We want to find the thickness of a film with (11-20) faces at which MgZnTe2 (P3m1) has a minimum direct gap of 2.00 eV, give or take 0.02 eV. To get there, we run PBE in VASP 6.6.1. Keep in mind that the choices are 6.7, 8.9, 11.2 and 13.4 Å. We can't do a run at any other setting.

First try: 8.9 Å, which gives 2.17 eV. That's too high, and from one run we can't tell which way to go, so we try 6.7 Å. It gives 2.28 eV. That step took us further off, so we switch sides and try 13.4 Å. It gives 1.89 eV. The target lies between the results at 8.9 Å and 13.4 Å, so we try 11.2 Å, which sits between them. It gives 2.00 eV. This is close enough to 2.00 eV, within the tolerance, so the search is done after four runs.

Here are all the runs from above, in the order we did them.

| thickness (Å) | minimum direct gap (eV) |
|---|---|
| 8.9 | 2.17 |
| 6.7 | 2.28 |
| 13.4 | 1.89 |
| 11.2 | 2.00 |